It is to be found which of 11 crystals that contain nitrogen reaches a band gap of 0.985 eV to within 0.090 eV. For this, LDA calculations in CP2K are run on one candidate at a time. Before the values were calculated, the structures were relaxed with r2SCAN.

The mean atomic mass of each candidate is already known and is listed below.

```
candidate,structure,mean atomic mass (u)
ZrTiN2,P-6m2,41.8
Sc5InN6,P-6m2,35.3
Sc2Al3B3N8,Pm,19.7
AlGa2InAsN3,Cm,49.8
Sc2BN3,P6_3mc,23.8
AlIn5N6,P31m,57.1
Zn4SiGeSn2N8,P1,44.5
Al2BN3,P3m1,17.8
YScIn2N4,P4mm,52.4
Sc3Al3GaBN8,Pm,25.5
Sc4GaIn3N8,Pm,44.1
```

In choosing candidates, use is made of earlier results for crystals that contain nitrogen, in which a smaller band gap was mostly found where the mean atomic mass was higher. A first calculation was made for AlIn5N6, giving 0.282 eV. To bring the result up, a candidate with a lower mean atomic mass is needed. The next calculation is for AlGa2InAsN3, with a mean atomic mass of 49.8 u, and gives 0.000 eV. Contrary to the rule of thumb, AlGa2InAsN3 gave a value further from the target, which shows that the mean atomic mass does not decide the matter alone. The search was then continued. To bring the result up, a candidate with a lower mean atomic mass is needed. The next calculation is for ZrTiN2, with a mean atomic mass of 41.8 u, and gives 0.000 eV. Since the result was too low, Sc5InN6 was chosen next for its lower mean atomic mass of 35.3 u. A value of 1.008 eV was obtained. Since this crystal meets the target, it is taken as the result of the search, which required four runs.